## Finding a crystal with the wanted density among crystals that contain barium

The aim is to find, among 10 crystals that contain barium, one whose density is 4.421 g/cm³ to within 0.100 g/cm³. Each candidate is calculated in turn with WC, using SIESTA. We already have the mean atomic mass for all candidates, as listed below.

```
candidate          structure  mean atomic mass (u)
BaTiS3                  P4mm                  56.3
BaO                NiAs type                  76.7
BaSrPb2O6               Imm2                  73.5
BaTiSe3                 P4mm                  84.4
Ba2SO                   Pmma                  80.7
BaAu2SnO4              P-3m1                  89.2
BaAu2Se2              I4/mmm                 137.8
Ba2ZrPbO6             P4/mmm                  66.9
BaZrS3      cubic perovskite                  64.9
Ba3ZrTi2O9              Cmmm                  49.5
```

Past results for crystals that contain barium point the way: a higher mean atomic mass has mostly come with a higher density, and the choice follows from that.

1. To start, we calculate BaTiS3 and get 4.297 g/cm³.
2. Below the target. Ba2ZrPbO6 has a higher mean atomic mass, 66.9 u, and gives 7.250 g/cm³.
3. The result is too high, so the next mean atomic mass should be lower. BaZrS3 has 64.9 u. It gives 4.379 g/cm³.

This crystal meets the requirement, which finishes the search after three runs.